We sought the share of Na replaced by Rb at which the lattice parameter a of NaBr (rock salt) reaches 6.2422 Å, within 0.0500 Å. The lattice parameter a was calculated with PBEsol in VASP. Only 0, 25, 50, 75 and 100 % are available as settings for the runs.

At 75 %, the result is 6.6900 Å.

Too high. The next run, at 50 %, shows which way to go: it gives 6.5009 Å.

The linear estimate is 16 %. The nearest setting we can use is 25 %. It gives 6.2603 Å.

The result is close enough to 6.2422 Å, so no further runs were needed.

The following table gives every run, in the order in which it was carried out.

\begin{tabular}{lr}
\hline
share replaced (\%) & a (Å) \\
\hline
75 & 6.6900 \\
50 & 6.5009 \\
25 & 6.2603 \\
\hline
\end{tabular}